Calculations with PBE in CP2K 2026.2 serve to find the pressure that brings the volume per atom of Cd2AsCl (R-3m) to 22.3 Å³, to within 0.1 Å³. Calculations are available only at 0, 2, 4 and 6 GPa, so the answer must be chosen from these settings.

Starting at 0 GPa gives 24.9 Å³. The value so far is too high. Since pressure lowers the volume per atom, the next run uses 2 GPa, which gives 23.8 Å³. The last two points, joined by a straight line, meet the target at roughly 4.7 GPa. The closest available setting is 4 GPa, with a result of 23.0 Å³. A straight line through the last two runs reaches the target near 5.7 GPa. The nearest available setting, 6 GPa, gives 22.3 Å³. The target of 22.3 Å³ is thereby reached within the tolerance, after four runs in total.

The table below lists all runs described above, in the order in which they were performed.

```
pressure (GPa)  volume per atom (Å³)
0                               24.9
2                               23.8
4                               23.0
6                               22.3
```